This example shows how to search 14 crystals of 5 elements for a minimum direct gap of 3.06 eV, to within 0.20 eV, by calculating the minimum direct gap of one candidate at a time with PBEsol in VASP 6.6.1. From earlier calculations we already know the volume per atom of each candidate:

```
candidate              volume per atom (Å³)
NaLaHfTiO6 (F-43m)                     12.4
Li4Zr2SiGeO10 (P-4m2)                  11.2
Ta2BiPTe4O4 (Cm)                       22.6
NaCdCO3F (P-6m2)                       13.2
BaAlBO3F2 (P-62c)                      11.9
Li4Mg2SiGeO8 (Pm)                      10.5
Li4Ti2SiSnO10 (P-4m2)                  11.0
ZrHfTiSiSe8 (I-4)                      21.9
BaNaTiNbO6 (F-43m)                     12.4
Cs4LiV2AgO8 (Cm)                       19.3
ScAl2Ga2InN6 (Cm)                      12.2
Mg4HfSi2SnN8 (P1)                      12.2
Cs4H4Se3SO16 (P1)                      17.2
BaSrHfTiO6 (F-43m)                     13.1
```

In earlier results for crystals of 5 elements, the volume per atom and the minimum direct gap mostly move in opposite directions, with a larger volume per atom going with a smaller minimum direct gap. This tells us which candidate to pick.

1. The first candidate is Li4Ti2SiSnO10. Its minimum direct gap comes out as 3.37 eV.
2. The result is above the target, so the next candidate should have a larger volume per atom. We choose BaAlBO3F2, with 11.9 Å³, and get 6.39 eV.
3. Against the rule of thumb, BaAlBO3F2 takes us further from the target. This shows that volume per atom is not the only thing that matters, but we continue. We are above the target, so we go to Cs4LiV2AgO8, whose volume per atom is larger at 19.3 Å³. This gives 3.12 eV.

That falls within the tolerance, so the search among the crystals is complete.